Which of 10 crystals of space group P6_3/mmc has an elastic constant C13 of 50.99 GPa, to within 5.00 GPa? We calculate the elastic constant C13 with SevenNet-0 in SevenNet, one candidate at a time.

From earlier calculations, the candidates have these values of mean nearest-neighbour distance:

\begin{tabular}{lr}
\hline
candidate & mean nearest-neighbour distance (Å) \\
\hline
Zr2TlC & 2.543 \\
CuInS2 & 2.270 \\
In3Co & 2.662 \\
Ni2Mo & 2.448 \\
TiMo2N & 2.296 \\
ScInSe3 & 2.685 \\
Zr2AlC & 2.495 \\
Zr2GaC & 2.483 \\
TiCd2 & 2.857 \\
Zr2InC & 2.532 \\
\hline
\end{tabular}

The choice is guided by what earlier results show for crystals of space group P6_3/mmc, namely that a larger mean nearest-neighbour distance mostly comes with a lower elastic constant C13.

We start with Zr2GaC, whose elastic constant C13 comes out as 101.46 GPa.

Too high. The next candidate, In3Co, has a larger mean nearest-neighbour distance (2.662 Å) and gives 50.60 GPa.

That matches 50.99 GPa within the tolerance, so this crystal is the one sought, found after two runs.